We look for the biaxial strain in the (001) plane at which K3TeF (Pm-3m) has a density of 2.973 g/cm³. A deviation of up to 0.010 g/cm³ is accepted. Each run is a PET-OMat-S calculation with UPET 0.3.1. The list of possible settings is fixed: -2.4, -1.2, 0, +1.2 and +2.4 %. Runs at other settings are not possible.

Run 1 is at -1.2 % and gives 2.948 g/cm³. The last result is too low. The relevant physics is that stretching a crystal usually lowers its density. -2.4 % lies on the side this suggests. Its result is 3.001 g/cm³. None of the available settings hits the target of 2.973 g/cm³. It sits between the results for the adjacent settings -2.4 % and -1.2 %. Both are outside the tolerance. Of the two, -1.2 % is closer, with 2.948 g/cm³. Linear interpolation reaches the target at about -1.8 %.